The task is to find the share of Cl replaced by Br at which the band gap of AuCl (I4_1/amd) reaches 1.51 eV, within 0.01 eV. PBEsol calculations in the unnamed code provide the answer. The setup permits calculations at 0, 25, 50, 75 and 100 % and at no other settings.

The first run, at 100 %, gives 1.64 eV.

The search opens at the extreme end of the range, and the result there is too high. That leaves settings on one side only. We run 50 % next and obtain 1.51 eV.

That meets the target of 1.51 eV within the tolerance, and the search stops.